Worked example: the biaxial strain in the (0001) plane at which Sn3SeS5 (P3m1) reaches a given mean nearest-neighbour distance

For Sn3SeS5 (P3m1) we seek the biaxial strain in the (0001) plane that brings its mean nearest-neighbour distance to 2.6015 Å, allowing a tolerance of 0.0010 Å. The calculations are run with PBE+D3(BJ) in VASP 6.6.1. We are restricted to the settings -2.25, -1.5, -0.75 and 0 %, since runs are possible at these and at no others.

The opening run is made at −1.5 %, and it returns 2.5869 Å. It is known that stretching a crystal usually moves its atoms apart. With the present result too low, that points us towards 0 %, and the calculation there gives 2.6019 Å. We are within the tolerance, so the search is complete. If we interpolate between the calculated points, exactly 2.6015 Å corresponds to about −0.040 %.